The aim here is to find the strain along [001] under uniaxial stress that gives MgS (rock salt) a minimum direct gap of 3.459 eV, within 0.010 eV. I ran the calculations with PBEsol in Quantum ESPRESSO 7.5. Runs can be done at 0, +1, +2 and +3 % and at no other setting.

I started at 0 %, which gave 3.699 eV. The first run, made at the limit of the available settings, produced a value that was too high. All remaining candidates therefore lay on one side of it, and of these I took +1 %, which gave 3.619 eV. A straight line through the last two runs reaches the target at about +3.0 %. The nearest setting available is +3 %, and it gave 3.465 eV. Since this lies within the tolerance, no further runs were needed. The search took three runs in total.